### Band gap of ZnS (zinc blende) as a function of biaxial strain in the (001) plane

Problem: at which biaxial strain in the (001) plane does the band gap of ZnS (zinc blende) reach 1.973 eV, within 0.010 eV? Calculations with LDA in Quantum ESPRESSO answer this. Admissible settings: 0, +0.8, +1.6 and +2.4 %. No intermediate values can be computed.

Starting at 0 % gives 2.112 eV. The first run used a setting at one end of the range, and its value was too high. Only settings on one side remain, so the next run uses +1.6 %. It gives 1.975 eV. The result lies within the tolerance, and the search stops here, after two runs.